Out of 9 point defects in crystals that contain silicon, which one comes to a maximum gap near the Fermi level of 3.604 eV, within 0.200 eV? We check the candidates one after another with r2SCAN in VASP 6.6.1.

The distance to the site's neighbours of every candidate is known from previous calculations. Here they are:

```
candidate	crystal structure	defect	mean distance to neighbours (Å)
SiSn	R3m	Bi-doped, cell of 30 atoms	2.7930
RuSi	P2_13	Ga-doped, cell of 32 atoms	2.7321
Mg4SiSnO8	F-43m	Al-doped, cell of 28 atoms	1.9629
SiGe5N8	I-4	12.5% O	1.9457
SiGeN2O	Cc	16.7% Ga	1.8706
Zn2SiGeP4	I-4	Sn-doped, cell of 32 atoms	2.4744
SiGe	I-4m2	6.67% As	2.4596
CdSiP2	I-42d	W-doped, cell of 32 atoms	2.3638
Si5GeN8	Cc	B-doped, cell of 28 atoms	1.5971
```

Previous results give us a rule of thumb for point defects in crystals that contain silicon. When their distance to the site's neighbours is larger, their maximum gap near the Fermi level is mostly smaller, and this guides the choice. Our first calculation, for B-doped Si5GeN8, gives 4.614 eV. That is too high, so the next pick has a larger distance to the site's neighbours: SiGeN2O with 16.7% Ga, at 1.8706 Å. It gives 4.022 eV. The linear estimate from the last two results is a distance to the site's neighbours of about 2.0637 Å. That makes Al-doped Mg4SiSnO8, with 1.9629 Å, the nearest remaining match, and it gives 3.496 eV. That matches the target of 3.604 eV, so this crystal is the one the search was after.